For AlFeCo2 (Heusler), we search for the strain along [111] under uniaxial stress that brings the Fermi velocity to 5.82 ×10⁵ m/s, within 0.03 ×10⁵ m/s. Each run uses r2SCAN in the unnamed code. The available runs use -1.5, -0.75, 0, +0.75 and +1.5 %, and nothing lies in between.

Starting at 0 %, we find 5.99 ×10⁵ m/s. Too high, and with only one run we cannot yet choose a direction. At +1.5 %, the second run yields 5.67 ×10⁵ m/s. From a straight line through the last two points, the target lies at about +0.80 %. The nearest setting, +0.75 %, gives 5.83 ×10⁵ m/s. This lies within the tolerance, so the search stops after three runs.